This record follows a search for the pressure that brings the mean nearest-neighbour distance of VGaS4 (Cmmm) to 2.2645 Å, within 0.0030 Å. All runs used MACE-MPA-0 in MACE. Calculations are available only at the following settings: 0, 3, 6 and 12 GPa.

Starting at 0 GPa, we obtain 2.3305 Å. At this point the result is too high. It is known that pressure usually brings the atoms closer together. The search therefore continues with 6 GPa, and the value becomes 2.2978 Å. A straight line through the two latest points meets the target at roughly 12.1 GPa, so the next run is at the nearest available setting, 12 GPa. It yields 2.2649 Å. That is close enough to the target of 2.2645 Å, and the search ends after three runs.